We set out to find which of 13 crystals that contain indium has a minimum direct gap of 1.0 eV, within 0.1 eV, calculating the minimum direct gap with PBEsol in SIESTA 5.4.2 for one candidate at a time. We took the crystal structures as relaxed earlier with PBE.

Below, each candidate appears with its mean atomic mass, which was available from the outset.

| candidate | structure | mean atomic mass (u) |
|---|---|---|
| Al2GaInO6 | R3 | 33.45 |
| GaInO3 | I4/mcm | 46.51 |
| Al2GaInN4 | P3m1 | 36.82 |
| Ga2In3As2P3 | Imm2 | 72.67 |
| GaInP2 | R3m | 61.62 |
| AlGa3In4As2P6 | Pm | 64.44 |
| ScZn4InO7 | P6_3/mmc | 41.02 |
| AlIn3O6 | R3 | 46.74 |
| Al3InSb2P2 | Cm | 62.65 |
| Al4GaInN6 | Cm | 31.38 |
| AlInBN3 | P3m1 | 32.44 |
| YAl2InN4 | P3m1 | 39.21 |
| Ga3InP4 | P-43m | 55.99 |

For crystals that contain indium, previous results indicate that the minimum direct gap tends to be smaller where the mean atomic mass is higher, and the choice of the next candidate followed this trend.

For Ga2In3As2P3, the first candidate, the minimum direct gap turned out to be 0.2 eV.

That was lower than wanted, so the search continued with Al3InSb2P2, which has a lower mean atomic mass at 62.65 u. Its result was 1.0 eV.

The search therefore stopped with this crystal as the one being looked for.